The question is at which share of Se replaced by S the in-plane Young's modulus of HfSe2 (single layer) reaches 69.5 N/m. A tolerance of 0.5 N/m is allowed. Calculations with PET-MAD-S 1.6 in UPET answer it. We can run the calculation at 0, 16.7, 66.7, 83.3 and 100 %, and at no other setting.

A run at 0 % comes first. It returns 62.3 N/m.

An extreme setting was tried first. The value there is too low. Only one direction is left open. Setting 66.7 % is run next. It yields 67.8 N/m.

Draw a straight line through the last two points. It meets the target near 87 %. At 83.3 %, the closest setting, we get 69.8 N/m.

69.8 N/m is close enough to 69.5 N/m. The search ends at 83.3 %, after three runs.